This section finds the pressure that gives Y3CF5 (P-62m) a minimum direct gap of 1.066 eV, within 0.020 eV. All runs used PBEsol as implemented in SIESTA. Only 0, 2, 4 and 6 GPa are available as settings for the runs.

At 0 GPa, the result is 1.184 eV.
Since the first run used an extreme setting and came out too high, the search could only continue in one direction. 2 GPa was next and gave 1.059 eV.
This lies within the tolerance, which ends the search after two runs.
From interpolation between the runs, we estimate that 1.066 eV is met exactly at about 1.89 GPa.